**Matching a wanted defect formation energy within a set of point defects in crystals that contain molybdenum**

The target is a defect formation energy of 3.631 eV, within 0.100 eV. There are 13 point defects in crystals that contain molybdenum to choose from. Each is calculated in turn with r2SCAN+D3(BJ) in VASP 6.6.1. We start from known values of the outward shift of the neighbours. Earlier calculations give them for all candidates, as listed below.

```
candidate  crystal structure                                                     defect  mean outward shift of neighbours (Å)
NbMo3S8                 Pmm2                  S vacancy (site 2 of 4), cell of 23 atoms                                   0.0
WMoS4                  P-6m2                         S-on-Mo antisite, cell of 24 atoms                                   0.0
WMoTeSe3                P3m1                 Se vacancy (site 1 of 3), cell of 23 atoms                                  −0.1
W2Mo2Se7S               P3m1                 Se vacancy (site 4 of 7), cell of 35 atoms                                  −0.1
WMoTeS3                 P3m1                        Te-on-Mo antisite, cell of 24 atoms                                   0.2
W3MoS8                  Pmm2            S-on-W antisite (site 1 of 3), cell of 24 atoms                                   0.0
W2Mo2SeS7               P3m1                 Mo vacancy (site 1 of 2), cell of 35 atoms                                   0.1
WMoSe2S2                  Cm           S-on-Se antisite (site 4 of 4), cell of 24 atoms                                   0.0
Mo4SeS7                 P3m1                  S vacancy (site 5 of 7), cell of 35 atoms                                   0.0
WMo3Se2S6               Pmm2  S-on-Mo antisite (next to 2 S and 4 Se), cell of 24 atoms                                   0.0
NbMoSe4                P-6m2                Se vacancy (next to 3 Mo), cell of 23 atoms                                   0.0
WMo3Se8                P-6m2                 Se vacancy (site 3 of 4), cell of 35 atoms                                   0.0
WMoSe3S                 P3m1                 Se vacancy (site 2 of 3), cell of 23 atoms                                  −0.1
```

Among point defects in crystals that contain molybdenum, a larger outward shift of the neighbours mostly goes with a higher defect formation energy. This follows from earlier results and guides the search.

The S-on-Mo antisite in WMo3Se2S6 is the first candidate. It gives 5.927 eV.

The result is above the target. The next choice is the Se vacancy in WMoTeSe3, with a smaller outward shift of the neighbours of −0.1 Å. It gives 3.611 eV.

This is the crystal we were looking for. No more candidates are needed.